A crystal with the target band gap among crystals that contain lead

Among 11 crystals that contain lead, I searched for one with a band gap of 5.74 eV, to within 0.20 eV, calculating candidates one by one with HSE03 in the unnamed code. Before these calculations I relaxed the structures with PBEsol.

Below are the candidates with their known mean atomic mass.

| candidate | structure | mean atomic mass (u) |
|---|---|---|
| Hf2SnPbO6 | P4/mmm | 77.89 |
| GeSnPb2Se4 | P4/mmm | 115.20 |
| SrZr2PbO6 | I-42m | 57.33 |
| Mn3Ge2Pb | P6/mmm | 86.21 |
| Ru2SnPb3O9 | P4/mmm | 72.43 |
| TiSnPb2O6 | P4/mmm | 67.70 |
| SrZrTiPbO6 | Pmm2 | 52.99 |
| ZrTiPb2O6 | Pmm2 | 64.95 |
| Ba2SrTi4PbO12 | I4/mmm | 47.65 |
| Ca2PbF6 | P-3m1 | 44.59 |
| In2Pb3O5F2 | I4/mmm | 80.77 |

For crystals that contain lead, earlier results suggest that the band gap is mostly smaller when the mean atomic mass is higher. I pick the next candidate with this in mind.

1. For ZrTiPb2O6, the first candidate, I get 3.36 eV.
2. That is too low, so I take a crystal with a lower mean atomic mass: Ca2PbF6, with 44.59 u. It gives 5.87 eV.

This crystal meets the target within the tolerance, and I stopped after two runs.